Finding the pressure that gives LaTe (rock salt) a chosen density

At which pressure does the density of LaTe (rock salt) reach 6.459 g/cm³, within 0.020 g/cm³? Calculations with r2SCAN in the unnamed code answer this. Calculations are available only at the following settings: 0, 1.5, 3 and 4.5 GPa.

A first calculation at 1.5 GPa yields 6.615 g/cm³.

The value so far is too high. Since pressure raises the density, the next setting lies on the side that corrects this, and it is 0 GPa. It gives 6.456 g/cm³. With 6.456 g/cm³ at 0 GPa the target is met, and the search ends after two runs.